The task is to find which of 10 crystals of space group P-6m2 has an entropy at 298 K of 32.69 J/(K·mol of atoms), within 0.80 J/(K·mol of atoms). For this, the entropy at 298 K of one candidate after another is calculated with PBEsol, using VASP 6.6.1.

Before the search is started, the mean atomic mass is known for every candidate, as shown below.

| candidate | mean atomic mass (u) |
|---|---|
| Li7Mg | 9.11 |
| ZrTiN2 | 41.78 |
| TiNbN2 | 42.20 |
| SiSn | 73.40 |
| TiMoN2 | 42.96 |
| Al2CuPt | 78.15 |
| NiRu2Mo | 89.20 |
| BaPdAs | 106.22 |
| VWN2 | 65.70 |
| Sc7Ti | 45.32 |

Earlier results for crystals of space group P-6m2 show that those with a higher mean atomic mass mostly have a higher entropy at 298 K. This is used to guide the choice of the next candidate. First, VWN2 is calculated, and a value of 15.41 J/(K·mol of atoms) is found. This result is too low, so a crystal with a higher mean atomic mass is chosen next: BaPdAs, whose mean atomic mass is 106.22 u. It gives 44.10 J/(K·mol of atoms). A linear estimate from the last two results gives a mean atomic mass of about 90.11 u for the target. Among those left, NiRu2Mo is nearest with 89.20 u. It gives 32.78 J/(K·mol of atoms). With this crystal the target is reached, so no further candidates need to be calculated.